For Ba2ZrTiO6 (P4/mmm), the biaxial strain in the (001) plane is varied until the calculated in-plane stress equals 2.739 GPa within 0.600 GPa. All runs use PBE in CP2K. Only the following settings can be evaluated: -2, -1, +1 and +2 %.

The first run, at +2 %, gives 5.751 GPa.

With the result too high, the next setting is chosen on the side indicated by physics: more stretching needs more tensile stress. The run at +1 % returns 3.032 GPa. This meets the tolerance, and the search is complete after two runs.